We look for the pressure that gives HC5SIO (P2_1/c) a minimum direct gap of 0.737 eV, to within 0.040 eV. Each run is an r2SCAN+D4 calculation in the unnamed code. Only a limited set of settings is available. It consists of 0, 1.5, 3, 4.5 and 6 GPa.

Run one is at 0 GPa. It yields 1.179 eV. The first run used the setting at one end of the range. Its result was too high. Only settings on one side remain, so 3 GPa comes next. It gives 0.663 eV. Between 0 GPa and 3 GPa the target is crossed. So the next run is at 1.5 GPa. It gives 0.856 eV. Between 1.5 GPa and 3 GPa lies the target, 0.737 eV. These two settings are neighbours. Yet neither result is within the tolerance. The nearer one is 3 GPa, giving 0.663 eV. Drawing a straight line between them, the target is reached at about 2.4 GPa.